### Which of the crystals of space group R3m has the wanted longitudinal speed of sound

We look among 15 crystals of space group R3m for one whose longitudinal speed of sound is 4.47 km/s, to within 0.20 km/s. Each candidate is calculated separately with PET-MAD-S 1.6 in UPET 0.3.1.

The mean atomic mass of every candidate is already known:

```
candidate    mean atomic mass (u)
Mg2AuN                         65
InBSb2                         92
Mg2Cd4HgSe7                    89
GeSn2C                         81
Al2In3Sb4P                     92
HfTiSiN                        67
ScInN2                         47
GeSe                           76
NbVSiC                         46
Ga3InSb2N2                     74
ScAl2InN4                      34
Si6SnC7                        27
ZnCdTe2                       108
In5As4N                        89
Pt4Te3SeS4                    114
```

Earlier results for crystals of space group R3m show that those with a higher mean atomic mass mostly have a lower longitudinal speed of sound. That guides the choice here.

1. We start with InBSb2, which gives 3.90 km/s.
2. Too low. So next a crystal with a lower mean atomic mass: Mg2Cd4HgSe7, whose mean atomic mass is 89 u. It gives 3.63 km/s.
3. That is further off, although the mean atomic mass of Mg2Cd4HgSe7 pointed the other way. So the mean atomic mass is only a guide. The search continues. Since that is too low, we pick a crystal with a lower mean atomic mass, namely GeSe at 76 u. It gives 3.35 km/s.
4. GeSe moves us away from the target instead of toward it. The mean atomic mass alone does not settle it. We go on searching. Since that is too low, we pick a crystal with a lower mean atomic mass, namely Mg2AuN at 65 u. It gives 4.45 km/s.

This crystal meets the condition, and the search ends here.